# Finding a wanted band gap among crystals of space group I-4

This search asks which of 10 crystals of space group I-4 reaches a band gap of 2.187 eV, within 0.080 eV. The band gap is computed for a single candidate at each step, with AK13 in VASP. The crystal structures were relaxed beforehand with r2SCAN. The table below gives the known mean atomic mass of each candidate.

```
candidate   mean atomic mass (u)
Zn2SiGeP4                   44.4
BeAg2SnS4                   59.0
BeAu2SnS4                   81.2
CdCuAgSiS4                  55.0
MgZnSiGeP4                  39.3
LiCdAgSiS4                  47.9
Zn2GePbP4                   66.8
CdAgAuSiS4                  71.7
NaCdAgSiS4                  49.9
Mg2SiGeP4                   34.2
```

Among crystals of space group I-4, a higher mean atomic mass has mostly gone with a smaller band gap in earlier results, which helps us decide what to try.

The search begins with Zn2SiGeP4, which gives 1.907 eV.

Since the result is below the target, we pick a crystal with a lower mean atomic mass, namely MgZnSiGeP4 (39.3 u). It gives 2.152 eV.

This crystal is the one we were looking for, and the search stops here.